Among 10 crystals of four elements, we look for one with a density of 10.10 g/cm³, within 0.10 g/cm³, calculating each candidate separately with MACE-MPA-0 in MACE.

The candidates and their known values of the mean atomic mass are given below.

| candidate | structure | mean atomic mass (u) |
|---|---|---|
| Mg8ZnCdO10 | P2/m | 26.61 |
| Ba2SrZr3O9 | P4/mmm | 52.00 |
| HfTiV2O8 | P1 | 38.02 |
| NiPtSiGe | Pmn2_1 | 88.62 |
| NbSi3Ge2C2 | P3m1 | 43.31 |
| Mg4SiSnO8 | C2/m | 26.57 |
| Al4CoCu2Ir | Cmm2 | 60.77 |
| AuSn2SbO6 | Pmm2 | 65.21 |
| Si2GePbO8 | P3 | 38.67 |
| La2ScAlO6 | P2_1/c | 44.58 |

Earlier results indicate that, for crystals of four elements, the density is mostly higher where the mean atomic mass is higher. The choice of candidates follows this pattern.

1. The search begins with Al4CoCu2Ir. Its density is 7.76 g/cm³.
2. This is too low, so a crystal with a higher mean atomic mass is tried next: NiPtSiGe, whose mean atomic mass is 88.62 u. It gives 10.06 g/cm³.

The result is close enough to 10.10 g/cm³, so this crystal is the one the search was looking for.